### Finding the thickness of a film with (100) faces that gives CrCoAs (P4/nmm) a set maximum atomic spin moment

At which thickness of a film with (100) faces does the maximum atomic spin moment of CrCoAs (P4/nmm) come to 2.70 μB, within 0.01 μB? We find out with LDA in VASP. The runs exist for 3.5, 5.3, 7 and 8.8 Å, and for no other settings.

We begin with 5.3 Å. This gives 2.65 μB. Too low. To find the direction we need a second point. At 3.5 Å the result is 0.00 μB.

The value moves away from the target. We go the other way, to 7 Å. The result is 2.70 μB. We are within the tolerance now, and the search stops after three runs.